The task is to find which of 12 crystals that contain cobalt has a formation energy of −2.00 eV/atom, within 0.08 eV/atom. The formation energy is calculated with PBE+U in VASP 6.6.1, one candidate at a time.

What we know in advance is the mean atomic mass of each candidate, shown in the table below.

```
candidate	structure	mean atomic mass (u)
Ba3Co2Ge4O14	C2	45
Cr2CoO4	spinel	32
Zn2Co3BiO8	R-3m	46
NaCoF3	Pnma	28
Gd2CoSi3	P6/mmm	76
Ba4MnCoO6	Cc	63
Gd2Al2Fe12Co3	R-3m	64
KSrCoO3	Cmce	39
CsCoB3F12	Cm	27
RbCoRe2O8	P-3m1	54
Sr3MnCoO6	R-3c	43
Na2LiCoO3	P4_2/mnm	23
```

The choice is guided by what earlier results show for crystals that contain cobalt: a higher mean atomic mass usually comes with a higher formation energy.

The first candidate is CsCoB3F12, whose formation energy comes out as −3.09 eV/atom. This is too low, so the next candidate should have a higher mean atomic mass: Zn2Co3BiO8, with a mean atomic mass of 46 u. It gives −1.46 eV/atom. A straight line through the last two points meets the target at a mean atomic mass of about 40 u. The nearest candidate left, KSrCoO3 with 39 u, gives −2.08 eV/atom. KSrCoO3 meets the target with −2.08 eV/atom, after three runs.